## Search among crystals with the fluorite structure that contain fluorine for a target lattice parameter a

Goal: find which of 8 crystals with the fluorite structure that contain fluorine has a lattice parameter a of 6.2872 Å, within 0.0300 Å. Candidates are calculated one at a time with PBE in GPAW.

The candidates and their known mean atomic masses are listed below.

```
candidate  mean atomic mass (u)
BaF2                      58.44
PbF2                      81.73
CdF2                      50.14
MgF2                      20.77
CaF2                      26.02
SrF2                      41.87
SnF2                      52.24
TiF2                      28.62
```

In earlier results for crystals with the fluorite structure that contain fluorine, the lattice parameter a is mostly larger where the mean atomic mass is higher. This is used to pick candidates.

The first calculation, for SrF2, gives 5.8625 Å.

The value falls short, so we choose a higher mean atomic mass. BaF2, with 58.44 u, gives 6.2689 Å.

That matches the target of 6.2872 Å, so this crystal is the one sought. The search ends after two runs.